Looking through crystals that contain aluminium for a given band gap

Among 9 crystals that contain aluminium, I searched for one with a band gap of 0.30 eV, within 0.06 eV. The calculations used LDA in PySCF, one candidate per run. The structures were not relaxed with the method used here. That step was done with PBE. The mean atomic mass is already known for each candidate. Here it is:

```
candidate  structure  mean atomic mass (u)
AlGaAsN       Pmc2_1                 46.41
Al4As3P         Amm2                 45.46
AlGa2P2N        P3m1                 40.40
Al2GaSb3        P3m1                 81.49
AlIn2As2P         Cm                 72.91
AlInSbAs      P222_1                 84.62
Al4As3P        P-43m                 45.46
AlGaPN        Pmc2_1                 35.42
AlP         wurtzite                 28.98
```

Earlier results tell us something about crystals that contain aluminium. When the mean atomic mass is higher, the band gap is mostly smaller. I relied on that.

AlGaPN came first. Its band gap is 0.64 eV. The value is too high. Next came Al4As3P (Amm2), with a higher mean atomic mass of 45.46 u. That gives 1.42 eV. With Al4As3P (Amm2), the rule of thumb failed. Other factors besides mean atomic mass matter here. With the result above the target, the next choice is Al2GaSb3, which has a higher mean atomic mass of 81.49 u. Its result is 0.29 eV. That matches the target of 0.30 eV. The search ends with this crystal, after three runs.